Which of 12 crystals of space group R-3m that contain ruthenium has a maximum zone-centre phonon frequency without LO shift of 215.29 cm⁻¹, within 10.00 cm⁻¹? The maximum zone-centre phonon frequency without LO shift is calculated for one candidate at a time, with PET-OMat-S in UPET 0.3.1. For each candidate, earlier calculations provide the mean nearest-neighbour distance. These values are given in the table.

```
candidate	mean nearest-neighbour distance (Å)
CoNi2Ru	2.506
NiAgRu2	2.585
ZrRuN2	2.197
RuMoN2	2.154
TiNb3Al4Ru8	2.649
Ru6GeAs	2.513
Ru6GeSn	2.540
Nb2Ru3	2.741
Li3PdRu3O8	2.082
CoRuSi2Ge2	2.384
Hf2NiRuSi2	2.519
Ti2NiRuSi2	2.440
```

We choose candidates using a trend in earlier results for crystals of space group R-3m that contain ruthenium. In these, the maximum zone-centre phonon frequency without LO shift is mostly lower when the mean nearest-neighbour distance is larger.

CoNi2Ru is the first candidate. It gives 266.47 cm⁻¹. Too high. A crystal with a larger mean nearest-neighbour distance is next. NiAgRu2 has 2.585 Å and gives 258.03 cm⁻¹. The value exceeds the target. TiNb3Al4Ru8, whose mean nearest-neighbour distance is larger at 2.649 Å, is calculated next. It gives 320.40 cm⁻¹. Against the rule of thumb, TiNb3Al4Ru8 gives a value further from the target. The mean nearest-neighbour distance does not tell the whole story. We continue. Since the value is too high, we move to a larger mean nearest-neighbour distance. The candidate is Nb2Ru3 (2.741 Å), which gives 212.46 cm⁻¹. This crystal meets the target. The search took four runs.